In this exercise, the elastic constant C13 of 16 crystals that contain oxygen is calculated one at a time with r2SCAN in VASP 6.6.1 until one comes within 6 GPa of 124 GPa. For each candidate, the volume per atom was obtained in earlier calculations. The values are collected here.

| candidate | structure | volume per atom (Å³) |
|---|---|---|
| Sr6SiGeO2 | P4/mmm | 25.71 |
| ThGeO4 | I4_1/amd | 14.41 |
| HfGeO4 | P-42_1m | 10.88 |
| PdO | P4_2/mmc | 12.54 |
| NiO | R-3m | 9.02 |
| YBiO3 | P-3m1 | 14.49 |
| CaTeO4 | I4_1/a | 13.20 |
| MoO3 | P4/nmm | 14.17 |
| TaPbNO2 | P4/mmm | 13.37 |
| GaBiTeO6 | P312 | 12.86 |
| SnPbO3 | R-3 | 17.18 |
| MgO | wurtzite | 11.73 |
| Sn2SeO3 | R-3m | 17.11 |
| AlNO4 | I-4 | 10.87 |
| SiO2 | rutile | 7.80 |
| MgBi2O6 | P-42_1m | 13.11 |

To pick the next candidate, we use a trend seen in earlier results for crystals that contain oxygen: a larger volume per atom mostly comes with a lower elastic constant C13.

First, HfGeO4 is calculated, giving 162 GPa.

Since the result is too high, we pick a crystal with a larger volume per atom, namely TaPbNO2 (13.37 Å³), and get 121 GPa.

That is within the tolerance, so this crystal is the answer, found after two runs.